For Ba2Zr6BCl17 (I4/m), the aim is to find the pressure at which the lattice parameter a becomes 11.4484 Å, within 0.0200 Å. This was done with MACE-MPA-0+D3(BJ), using MACE. Keep in mind that we can run it at 0, 0.5, 1 and 1.5 GPa, and at no other setting.

At 0 GPa, the first calculation gave 11.4960 Å.

Up to now the value is too high. It is known that pressure usually shortens the lattice parameters. Following that, the search moves on to 0.5 GPa, where the result is 11.4113 Å. The closest result comes from 0.5 GPa, at 11.4113 Å, and it still lies outside the tolerance. The target of 11.4484 Å sits between the results for 0 GPa and 0.5 GPa, two neighbouring settings, and a straight line between those results would reach it at about 0.28 GPa.